For CsLiPb2Cl6 (P4/mmm), we look for the pressure that gives a mean nearest-neighbour distance of 2.967 Å, accepting a deviation of 0.010 Å. The runs are done with VASP 6.6.1 at the PBE level. For this question, only the settings 0, 1.5, 3, 4.5 and 6 GPa are open to us in the runs.

We start at 6 GPa and obtain 2.856 Å. Known from physics: pressure usually brings the atoms closer together. With the current value too low, the search moves to 3 GPa and obtains 2.934 Å. From a linear estimate through the two most recent runs, the target should lie at about 1.7 GPa. The next run is at 1.5 GPa, the nearest available setting, and gives 2.989 Å. Since 1.5 GPa and 3 GPa are adjacent settings and their results lie on opposite sides of the target of 2.967 Å, the search cannot go further. Neither is close enough. Of the two, 1.5 GPa comes nearer, giving 2.989 Å. Drawing a straight line between the two results, the target would lie at about 2.1 GPa.